We want to find the biaxial strain in the (100) plane at which Ni3IrSi4 (Pm) has a volume per atom of 13.17 Å³, give or take 0.03 Å³. To get there, we run PBE in VASP. Keep in mind that the choices are -2, -1, 0, +1 and +2 %. We can't do a run at any other setting.

The first run, at 0 %, gives 12.89 Å³. We know that stretching a crystal usually gives it more volume. With the current value too low, the sensible next step is +2 %, and that gives 13.18 Å³. This result meets the target within the tolerance, and with two runs made, we're finished.